The target is a mean nearest-neighbour distance of 2.6415 Å for AlCuAgPt (Pmmm), with a tolerance of 0.0040 Å. The setting to be varied is the biaxial strain in the (001) plane. All runs use LDA in VASP 6.6.1. Runs are possible at -1, 0, +1 and +2 %, and at no other setting.

The search starts at 0 %, which gives 2.6176 Å. So far the result is too low. It is known that stretching a crystal usually moves its atoms apart. The search therefore moves to +2 %. The value there is 2.6700 Å.

The last two runs define a straight line. It meets the target at roughly +0.9 %. The closest setting available is +1 %, with a result of 2.6438 Å. That value falls within the tolerance, and the search stops here.